Biaxial strain in the (001) plane required for a target minimum optical phonon frequency in PaInRu2 (Heusler)

To find the biaxial strain in the (001) plane giving PaInRu2 (Heusler) a minimum optical phonon frequency of 89.97 cm⁻¹ (tolerance 0.50 cm⁻¹), a series of PBEsol calculations was run in the unnamed plane-wave code. Runs are limited to -1.6, -0.8, 0, +0.8 and +1.6 %.

A first calculation at 0 % yields 98.05 cm⁻¹. Too high. With a single point the direction is undetermined, so +1.6 % is tried next and gives 90.07 cm⁻¹. The deviation from the target is within the tolerance, which ends the search.